At what share of Al replaced by Zn does the lattice parameter c of TaNbAl6 (P4/mmm) reach 8.616 Å, within 0.003 Å? Calculations with PBE in GPAW answer this. Runs are possible only at 0, 4.17, 8.33 and 16.67 %.

Start at 16.67 %. This gives 8.654 Å. The result is too high, and the first run sat at the edge of the range. So only one direction is left. Running 8.33 % gives 8.626 Å.

The linear estimate from the last two runs is about 5.4 %. We take 4.17 %, the nearest available, and obtain 8.615 Å. This meets the target, 8.616 Å, within the tolerance. The search took three runs.